Thickness of a hydrogen-capped film with (111) faces needed for a target ionisation energy in C (diamond)

Target: an ionisation energy of 3.471 eV for C (diamond), within 0.020 eV. Setting varied: thickness of a hydrogen-capped film with (111) faces. Method: PBE in VASP 6.6.1. The data set covers 4.1, 10.3, 16.5 and 22.7 Å and no other settings.

First run: at 4.1 Å, 4.094 eV.

The first run used a setting at one end of the range. Its result was too high. Only settings on one side are left. The next run uses 10.3 Å and gives 3.591 eV.

The last step went the right way but not far enough. The next run is at 22.7 Å, further on. It gives 3.411 eV.

The results at 10.3 Å and 22.7 Å bracket the target. We run at 16.5 Å, which lies between them, and get 3.462 eV.

This is within the tolerance. The search ends here.